At which thickness of a film with (11-20) faces does the surface energy of Ag2PdSn (P3m1) hit 0.770 J/m², within 0.004 J/m²? We find out by running PET-OMAD-S calculations in UPET. The choice is restricted to the settings we can actually run, which are 4.6, 6.1, 7.7 and 9.2 Å.

At 4.6 Å, the first result is 0.868 J/m².

Too high at the very first setting, which was already at the edge of the range. So the search can only continue on one side, and 6.1 Å is the next stop. It returns 0.772 J/m². Good enough: it is inside the tolerance band around 0.770 J/m², so no further runs are needed.